# Picking a candidate from crystals that contain germanium by density

Among 11 crystals that contain germanium, we want one whose density is 5.02 g/cm³, within 0.20 g/cm³. The density is calculated for each candidate in turn, with PBE in CP2K 2026.2. Each candidate's mean atomic mass is known beforehand and is listed here.

```
candidate          mean atomic mass (u)
HfTiSiGe (Pmmm)                      82
GeSn2C (P-4m2)                       81
Ca6SiGeO2 (Imm2)                     37
MoGe2 (Pnma)                         80
GeTe4C (C2)                          99
PdPtSiGe (Pmc2_1)                   101
HfGeO3 (Amm2)                        60
LaPtGe (I4_1md)                     136
Ge3Se2S (I4/mmm)                     68
ZrTiGe2 (Amm2)                       71
Ge3C (P2_1/m)                        57
```

Within crystals that contain germanium, the density is mostly higher when the mean atomic mass is higher, based on earlier results. We lean on that here.

Our first run is on MoGe2, which gives 8.22 g/cm³.

Too high. Next is Ca6SiGeO2, whose mean atomic mass is lower at 37 u, and it gives 2.89 g/cm³.

A straight line through the last two results puts the target at a mean atomic mass of about 54 u. Of the crystals left, Ge3C comes nearest, at 57 u, and it gives 5.22 g/cm³.

So this is the one, and the search ends here.